## Progress report: searching crystals of the Cu3Au type for a given bulk modulus

I have 10 crystals of the Cu3Au type to choose from, and I want one with a bulk modulus of 129.1 GPa within 8.0 GPa. I compute the bulk modulus for one candidate at a time, with HSE06 in the unnamed plane-wave code.

Earlier calculations already provide the formation energy of each candidate. I list these values here.

```
candidate	formation energy (eV/atom)
Zn3Al	0.043
VRu3	-0.097
CoCu3	0.002
TiNi3	-0.408
VRh3	-0.502
CoAg3	0.073
CoAu3	-0.056
CoPt3	-0.387
Co3Pt	-0.255
VAu3	-0.137
```

Earlier results for crystals of the Cu3Au type show that those with a higher formation energy mostly have a lower bulk modulus, and I used this to guide my choice.

I started with VRu3. Its bulk modulus comes out as 322.3 GPa. Since the result is too high, I moved to CoAg3, whose formation energy is higher at 0.073 eV/atom. The result is 95.6 GPa. Drawing a straight line through the two latest results suggests a formation energy of roughly 0.048 eV/atom. The closest remaining crystal is Zn3Al, at 0.043 eV/atom, which yields 73.4 GPa. Against the rule of thumb, Zn3Al took the result further from the target. The formation energy is clearly not the only factor, and the search goes on. Since the result is too low, I moved to CoAu3, whose formation energy is lower at -0.056 eV/atom. The result is 143.7 GPa. From a linear estimate over the last two runs, the formation energy should be about -0.035 eV/atom. The closest remaining candidate is CoCu3 at 0.002 eV/atom, which gives 127.9 GPa. I therefore ended the search here, since this is the crystal I set out to find.